Among 8 crystals that contain oxygen, one is sought whose elastic constant C13 equals 79.88 GPa within 4.00 GPa. Each candidate is calculated in turn with r2SCAN+rVV10 in the unnamed plane-wave code.

The following table summarizes the volume per atom of the candidates, as obtained in earlier calculations.

| candidate | volume per atom (Å³) |
|---|---|
| BaSnO2 (P4mm) | 18.01 |
| BaO2 (I4/mmm) | 16.32 |
| ZrTiPb2O6 (P4mm) | 13.58 |
| Sr2CuTeO6 (I4/m) | 12.41 |
| GaBO3 (R-3c) | 8.51 |
| ZnBe3O4 (I-42m) | 7.88 |
| HfAl2SnO6 (P4/mmm) | 9.95 |
| CsAuO (I4/mmm) | 26.04 |

Earlier results for crystals that contain oxygen indicate that the volume per atom and the elastic constant C13 mostly move in opposite directions. Candidates with a larger volume per atom are therefore expected to have a lower elastic constant C13.

1. For the first candidate, HfAl2SnO6, the calculated elastic constant C13 is 130.60 GPa.
2. The value exceeds the target. The next choice is BaO2, which has a larger volume per atom of 16.32 Å³, and the calculation gives 35.12 GPa.
3. A straight line through the last two results places the target at a volume per atom of about 13.33 Å³. Of the remaining candidates, ZrTiPb2O6 comes nearest, with 13.58 Å³, and it gives 89.18 GPa.

The search ended without a match. Judging from the results so far and the rule that guided the search, the sought crystal should have a volume per atom between 13.58 Å³ and 16.32 Å³, but none of the untried candidates falls in that range. The closest result, 89.18 GPa, belonged to ZrTiPb2O6.